# Co3PtSi2Ge2 (Pm): strain along [001] under uniaxial stress required for a given density of states near the Fermi level

The strain along [001] under uniaxial stress is sought at which Co3PtSi2Ge2 (Pm) has a density of states near the Fermi level of 0.394 states/eV per atom (tolerance 0.006 states/eV per atom). Runs are done with PBEsol in VASP. Calculations are restricted to the settings -2, -1, 0, +1 and +2 %.

The first run, at 0 %, gives 0.418 states/eV per atom. The value exceeds the target. To establish which way to go, a run at -2 % follows. It gives 0.489 states/eV per atom. The last two runs, joined by a straight line, point to roughly +0.7 %. Run at +1 %: 0.391 states/eV per atom. The search ends here, since the result is close enough to the target. Total: three runs.